**Finding the share of Ga replaced by B that gives AlGaIn2Sb4 (Cm) a target lattice parameter b**

For AlGaIn2Sb4 (Cm), the share of Ga replaced by B is changed until the lattice parameter b comes to 7.497 Å, within 0.010 Å. Method: PBEsol. Program: VASP 6.6.1. Runs are available only at 0, 33.3, 66.7 and 100 %.

The first run is at 66.7 %. It gives 7.573 Å. This is above the target. To find the direction, a second run is made at 0 %. It gives 7.753 Å.

A straight line through the two latest runs meets the target at about 95 %. At 100 %, the nearest setting, the run gives 7.503 Å. This meets the target of 7.497 Å. No further runs.